Picking a crystal by its elastic constant C33 from crystals that contain niobium

The goal is an elastic constant C33 of 396.81 GPa, to within 10.00 GPa, among 14 crystals that contain niobium. Candidates are calculated one after another with MACE-MPA-0 in MACE 0.3.16. Table: volume per atom of each candidate, from earlier calculations.

\begin{tabular}{lrr}
\hline
candidate & structure & volume per atom (Å³) \\
\hline
NbAl2Ir & I-4m2 & 15.5 \\
LuNbSiGeO8 & I-4m2 & 11.6 \\
NaNbO3 & R-3 & 13.5 \\
Li4TaNb2BiO12 & R3 & 11.4 \\
ScNbBr2N2 & P-6m2 & 18.8 \\
HfNbVN3 & I4mm & 10.7 \\
Nb5C6 & P6\_3/mcm & 12.1 \\
NbMo2N3 & P-3m1 & 10.3 \\
TaNb2MoC3 & R3m & 12.1 \\
HfNbO4 & R-3m & 10.8 \\
NbAl2Pt & I-4m2 & 15.6 \\
NbVCS & R3m & 12.8 \\
Ba2TaNbO6 & P4/mmm & 14.2 \\
TiNb2CN2 & I4mm & 10.6 \\
\hline
\end{tabular}

Among crystals that contain niobium, a larger volume per atom has mostly gone with a lower elastic constant C33 in earlier results, and the search uses this.

We start with ScNbBr2N2 and obtain 121.55 GPa. The result is below the target. We move to a smaller volume per atom and take NbAl2Ir (15.5 Å³), which gives 249.42 GPa. A straight line through the last two results puts the target at a volume per atom of about 11.7 Å³. Nearest among the rest is LuNbSiGeO8 (11.6 Å³), which gives 405.27 GPa. LuNbSiGeO8 meets the target with 405.27 GPa, after three runs.